At which biaxial strain in the (001) plane does the density of Sb3S3O2 (I4/mmm) come to 5.61 g/cm³, within 0.01 g/cm³? Calculations with rev-vdW-DF2, carried out in VASP 6.6.1, are used to answer this. The settings for which runs can be made are limited to -4.5, -3, -1.5 and 0 %. Values between or beyond these cannot be calculated.

The search begins at -3 %, where the result is 5.54 g/cm³. It is known that stretching a crystal usually lowers its density. As the value so far is too low, the next setting lies on the side this indicates, and the run at -4.5 % gives 5.62 g/cm³. The result agrees with the target of 5.61 g/cm³ within the tolerance, so the search is complete after two runs. If interpolated between the runs, the setting for exactly 5.61 g/cm³ is about -4.31 %.